Finding the biaxial strain in the (100) plane that gives MoSeS (C2/m) a target mean nearest-neighbour distance

Calculations with SevenNet-0+D3(BJ) in SevenNet 0.13.0 are used to find at which biaxial strain in the (100) plane the mean nearest-neighbour distance of MoSeS (C2/m) comes to 2.448 Å, within 0.001 Å. The available settings are -2, -1, 0, +1 and +2 %. No other settings can be run.

We start at 0 %. The result is 2.441 Å.

The current result is too low. It is known that stretching a crystal usually moves its atoms apart. This points to +1 %, which gives 2.448 Å.

That is close enough to 2.448 Å. No further runs are needed.